Which of 9 iron-doped crystals has a change in volume per atom of 0.240 % within 0.040 % is determined by CHGNet 0.3.0+D3(BJ) calculations in the chgnet package, one candidate at a time.

Earlier calculations provide the distances to the site's neighbours below for the candidates.

\begin{tabular}{lrrr}
\hline
candidate & crystal structure & defect & mean distance to neighbours (Å) \\
\hline
BaSrTi2O6 & Pmm2 & Fe-doped, cell of 40 atoms & 2.03 \\
KMnF3 & cubic perovskite & Fe-doped, cell of 40 atoms & 2.09 \\
MgVO3 & Cmcm & Fe-doped, cell of 40 atoms & 1.75 \\
Mo2SeS3 & Imm2 & Fe-doped, cell of 24 atoms & 2.41 \\
KNiF3 & cubic perovskite & Fe-doped, cell of 30 atoms & 2.05 \\
WMo3Se3S5 & Pm & Fe-doped, cell of 24 atoms & 2.39 \\
GaIn3As4 & P-43m & Fe-doped, cell of 32 atoms & 2.30 \\
Al5BN6 & R3 & Fe-doped, cell of 48 atoms & 1.92 \\
Sr2NiWO6 & I4/m & Fe-doped, cell of 40 atoms & 2.03 \\
\hline
\end{tabular}

For iron-doped crystals, earlier results show that a larger distance to the site's neighbours mostly goes with a smaller change in volume per atom, and the choice of candidates follows this. We start with Fe-doped Al5BN6, which gives 0.114 %. The result is too low. Next is Fe-doped MgVO3, whose distance to the site's neighbours is smaller (1.75 Å), giving 0.221 %. This crystal satisfies the target within tolerance and is the one sought.